Target minimum direct gap 1.16 eV, tolerance 0.20 eV, among 13 crystals of four elements. Calculations one candidate at a time, HSE06@PBE in GPAW. The crystal structures were relaxed beforehand with PBEsol. The table gives the known mean atomic mass of each candidate.

| candidate | mean atomic mass (u) |
|---|---|
| CdSnSeS (R3m) | 86 |
| Cs2SnI3Br3 (Fmm2) | 112 |
| Ba2TaBiO6 (Pmm2) | 76 |
| Al4SbAs2P (P-42m) | 51 |
| BaSrBrN (R3m) | 80 |
| Mg2ZrHfO6 (I4/m) | 41 |
| Sb2As2Te5Se (Cm) | 111 |
| CdHgPBr (Pmm2) | 106 |
| KHSO4 (P2_1/c) | 19 |
| ZnBe3SO3 (Pm) | 22 |
| RbNaSeO4 (P-3m1) | 36 |
| Al5GaAg6O12 (P-31m) | 43 |
| GePbSeS3 (P1) | 76 |

For crystals of four elements, mean atomic mass and minimum direct gap have mostly moved in opposite directions in earlier results: a higher mean atomic mass, a smaller minimum direct gap. Candidates are picked accordingly. First run on CdSnSeS: 1.68 eV. The result is too high. The next candidate is CdHgPBr, with a higher mean atomic mass of 106 u. It gives 1.88 eV. The result for CdHgPBr moved away from the target, against the rule of thumb. The mean atomic mass is not all that counts. Since the value is above the target, Cs2SnI3Br3 follows, with its higher mean atomic mass of 112 u. It gives 1.07 eV. This crystal is the one sought. Search complete.